Calculations in UPET with PET-OMat-S give the elastic constant C11 of one candidate at a time. The search covers 8 crystals that contain gallium. The target is 173.42 GPa, within 7.00 GPa.

From earlier calculations, we already have the volume per atom for each candidate:

```
candidate      structure  volume per atom (Å³)
AlGa2Co2           P-3m1                13.758
GaInSbN              R3m                22.407
AlGaAu2O4           R-3m                11.985
GaSb         zinc blende                30.016
TaGaPt      half-Heusler                18.562
Ga2InCuTe4         I-42m                33.139
Al2GaIn3N6          P3m1                13.470
GaCuHg2S4            I-4                22.667
```

The choice is guided by earlier results. In crystals that contain gallium, a larger volume per atom mostly comes with a lower elastic constant C11.

First up: AlGaAu2O4, with an elastic constant C11 of 247.90 GPa. The value is above the target. Next is TaGaPt, with a larger volume per atom of 18.562 Å³. It gives 222.72 GPa. By a straight line through the last two points, the target needs a volume per atom near 31.439 Å³. GaSb is closest, at 30.016 Å³, and gives 74.32 GPa. Draw a straight line through the last two results. It reaches the target near a volume per atom of 22.367 Å³. The closest remaining candidate is GaInSbN (22.407 Å³), which gives 89.19 GPa. The search ends here without a match. From the results so far and the rule behind the search, the wanted crystal should have a volume per atom between 18.562 Å³ and 22.407 Å³. None of the untried candidates falls in that range. The closest result came from TaGaPt, at 222.72 GPa.